### A screen of crystals that contain aluminium for a chosen minimum direct gap

Among 9 crystals that contain aluminium, we look for one whose minimum direct gap comes to 0.81 eV, with a tolerance of 0.06 eV. We compute the minimum direct gap candidate by candidate, using PBEsol in VASP.

Each candidate's volume per atom is known from earlier calculations. The values are as follows.

```
candidate            volume per atom (Å³)
AlGaCu2O4 (R-3m)                   10.432
Al2InN3 (I-4m2)                    11.975
ScAl2In2N5 (I-4m2)                 13.091
AlGa2In2As5 (I-4m2)                24.867
AlCd2AgS4 (Pmn2_1)                 22.709
Al5InP6 (P31m)                     21.181
Zn2Al2CdO6 (R3m)                   11.123
Al2InSbAs2 (I-4m2)                 26.688
Cs2AlInH6 (Fm-3m)                  16.151
```

Earlier results show a trend for crystals that contain aluminium. When their volume per atom is larger, their minimum direct gap is mostly smaller, so I let this guide the choice. We begin the search with AlGa2In2As5. Its minimum direct gap comes out as 0.25 eV. Since the last value is too low, the next candidate is Al5InP6, with a smaller volume per atom of 21.181 Å³. We obtain 2.09 eV. From a linear estimate based on the last two results, we expect the target near a volume per atom of 23.745 Å³. The nearest remaining candidate is AlCd2AgS4, at 22.709 Å³, which yields 1.40 eV. The search toward the target of 0.81 eV ends without a match. Based on the results and the rule I follow, the volume per atom should lie between 22.709 Å³ and 24.867 Å³, but none of the candidates I have not yet tried falls there. The closest value belongs to AlGa2In2As5: 0.25 eV.